Selecting from sheets that contain indium by effective electron mass

One candidate at a time, the effective electron mass is calculated with rev-vdW-DF2 in VASP until one of 12 sheets that contain indium gives 0.236 mₑ within 0.005 mₑ.

Candidates and their minimum direct gap from prior calculations:

| candidate | form | minimum direct gap (eV) |
|---|---|---|
| GaIn3Se3S | 2 layers | 1.05 |
| In2IBr | 3 layers | 1.47 |
| GaIn3Se4 | single layer | 1.58 |
| Ga3In3Te2Se4 | 2 layers | 0.97 |
| Ga3InSe4 | single layer | 1.80 |
| InS | single layer | 1.86 |
| InSe | single layer | 1.57 |
| In4Te2SeS | 2 layers | 0.58 |
| GaInS3 | 2 layers | 1.86 |
| In6Se5S | 2 layers | 1.02 |
| In2BrCl | single layer | 2.45 |
| InSiTe3 | 2 layers | 0.59 |

The choice of candidate relies on earlier results for sheets that contain indium, in which a larger minimum direct gap mostly came with a larger effective electron mass. Run 1: In6Se5S. Result 0.156 mₑ. A larger minimum direct gap should raise the result. Candidate Ga3InSe4 (1.80 eV) gives 0.155 mₑ. Ga3InSe4 does not follow the rule of thumb: its result is further from the target. Other factors besides the minimum direct gap play a part. Being below the target, this result points to a crystal with a larger minimum direct gap. In2BrCl, whose minimum direct gap is 2.45 eV, gives 0.341 mₑ. The result is too high. The next candidate is InS, with a smaller minimum direct gap of 1.86 eV. It gives 0.240 mₑ. This crystal meets the target within tolerance, found after four runs. End of search.